Using SevenNet-0 in SevenNet, we look for the share of Se replaced by Te that brings the lattice parameter a of ZnCd3Se4 (P-43m) to 6.3073 Å, within 0.0200 Å. You may choose only among 0, 25, 50, 75 and 100 %, since no other settings can be run.

As a starting point, we take 25 %. The result is 6.1969 Å. The result lies too low. One point alone does not show the trend, so we add a run at 50 %, which yields 6.3025 Å. This is within the tolerance, so the search ends after two runs.